Below, the biaxial strain in the (001) plane is varied for AlInAsP (Pmm2) until its volume per atom lies within 0.020 Å³ of 23.700 Å³. The calculations were done in VASP 6.6.1 with r2SCAN+D4. Results can be looked up for the settings -1.5, -1, -0.5 and 0 %, but not for any intermediate setting.

The search begins with a run at 0 %. The result is 23.917 Å³. We know that stretching a crystal usually gives it more volume. With the value too high, the next run uses −0.5 % and gives 23.804 Å³.

A straight line through the last two runs reaches the target at about −0.96 %. The nearest setting available is −1 %, which gives 23.689 Å³. Since this is within the tolerance, the search is complete.